Question: at what thickness of a film with (010) faces does the work function of TaWSi4 (Cmmm) reach 4.483 eV, within 0.010 eV? I answered this with r2SCAN+SOC calculations in the unnamed code. Structures were not relaxed at this level but taken from a PBEsol relaxation. There are no runs outside 4, 8, 11.9 and 15.9 Å, so intermediate settings cannot be checked.

Starting at 15.9 Å gives 4.289 eV. Result of the first run is too low, and it was taken at the outermost setting. The search therefore continues on the only side left, with 8 Å, giving 4.334 eV. Continuing in the same direction to 4 Å gives 4.486 eV. That is close enough to 4.483 eV to be within the tolerance, so no further runs are needed.